## Finding the biaxial strain in the (001) plane at which TiAl2Co2 (I4/mmm) reaches a target mean nearest-neighbour distance

At which biaxial strain in the (001) plane does the mean nearest-neighbour distance of TiAl2Co2 (I4/mmm) come to 2.540 Å, within 0.001 Å? This was determined from PET-OMat-S calculations in UPET 0.3.1. Only the settings -1, 0, +1 and +2 % are accessible in the present set of runs.

We started at +2 %, which gives 2.543 Å. At this stage the result was too high. It is known that stretching a crystal usually moves its atoms apart, so +1 % was chosen next, giving 2.540 Å. This lies within the tolerance, and the search for 2.540 Å ended after two runs.